For AlIn2BN4 (I-4), the minimum direct gap should come to 1.60 eV, within 0.02 eV. Calculations with PBEsol in the unnamed code determine the biaxial strain in the (001) plane needed. Calculations are available only at the following settings: -2, -1, 0, +1 and +2 %.

The search begins at 0 %, with a result of 1.49 eV.

The result falls short of the target. A second run at -1 %, needed to find the direction, yields 1.59 eV.

Here the result meets the tolerance, and the search ends.